### Finding the biaxial strain in the (100) plane that gives TiTaGe2 (Pmm2) a chosen mean nearest-neighbour distance

We want to find the biaxial strain in the (100) plane at which the mean nearest-neighbour distance of TiTaGe2 (Pmm2) comes to 2.7050 Å, to within 0.0030 Å, and use PBEsol calculations in GPAW 26.7.0 for this purpose. Runs exist for -2, -1, 0, +1 and +2 % and for no other settings, so the question has to be answered on this grid.

The search begins at +2 %, where the value is 2.7449 Å. Our current result is too high. We know from physics that stretching a crystal usually moves its atoms apart. This points to +1 % as the next setting, and the calculation gives 2.7254 Å. From a straight line through the two latest points, the target should lie near 0.0 %. The closest setting available, 0 %, yields 2.7064 Å. This is within the tolerance of the target, so the search ends here.